We want the volume per atom of ScInN2 (C2/m) to be 12.426 Å³, give or take 0.008 Å³. The setting we change is the strain along [001] under uniaxial stress. Each run is a PBE calculation in VASP. Only a fixed set of settings can be run: -0.8, 0, +0.8 and +1.6 %.

Our first setting is 0 %. It gives 12.321 Å³. The last value was too low. Since stretching a crystal usually gives it more volume, the right move is toward +1.6 %. The result there is 12.426 Å³. The search ends here, after two runs, since this result meets the target within the tolerance.